For HfTiO4 (I-4m2) I wanted the pressure at which the minimum direct gap reaches 2.547 eV, within 0.007 eV. I searched for it with PBE calculations in Quantum ESPRESSO. The settings are limited to 0, 5, 10 and 15 GPa, so any run has to use one of them.

My first run was at 10 GPa. It gave 2.595 eV. The value is too high, and one run alone does not show the direction. A second run at 15 GPa gave 2.637 eV. A linear estimate from the last two runs points to about 4.3 GPa. I used 5 GPa, the closest available setting, and it gave 2.548 eV. Since this lies within the tolerance, no further runs were needed. The search took three runs in total.